Tuning the minimum direct gap of LiSiBO4 (I-4) by biaxial strain in the (001) plane

To establish the biaxial strain in the (001) plane at which the minimum direct gap of LiSiBO4 (I-4) equaled 10.886 eV to within 0.009 eV, a series of GLLB-SC calculations was run in GPAW 26.7.0. The crystal structures had been relaxed with PBEsol before these calculations. Only the settings -0.8, 0, +0.8 and +1.6 % were available for the calculations.

The search began at +0.8 %, which gave 10.950 eV. The value so far was too high, so a second calculation was performed at 0 % to determine the direction. This gave 11.012 eV. A linear estimate from the last two runs placed the target near +1.63 %. The run at +1.6 %, the closest available setting, yielded 10.883 eV. The result was accordingly accepted as matching the target of 10.886 eV, and the search was stopped.